## Selection by elastic constant C12 from crystals of two elements

Target: elastic constant C12 of 127 GPa (tolerance 5 GPa). Candidates: 11 crystals of two elements. Method: rigid-ion Morse, LAMMPS 22 Jul 2025, one candidate per run. Table: volume per atom per candidate, from earlier calculations.

```
candidate,structure,volume per atom (Å³)
SiO2,R32,16.2
BaO,NiAs type,20.9
BaO,rock salt,20.8
TiO2,rutile,10.5
Sc2O3,R-3,12.4
SiO2,P4_12_12,13.3
SiO2,P4_2/mnm,8.4
ZnO,rock salt,9.1
MgO,zinc blende,12.1
ZnO,P6_3mc,11.7
ZnO,wurtzite,11.6
```

In earlier results for crystals of two elements, volume per atom and elastic constant C12 mostly move in opposite directions: a larger volume per atom means a lower elastic constant C12. This informs which candidate is tried.

1. Candidate 1: BaO (NiAs type), result 44 GPa.
2. The value is too low. SiO2 (P4_12_12), whose volume per atom is smaller at 13.3 Å³, is calculated next and gives 9 GPa.
3. With SiO2 (P4_12_12), the search moved away from the target, showing that volume per atom is not all that counts. Since the value is below the target, SiO2 (P4_2/mnm) is chosen for its smaller volume per atom (8.4 Å³). Result: 127 GPa.

The crystal sought has been found, after three runs.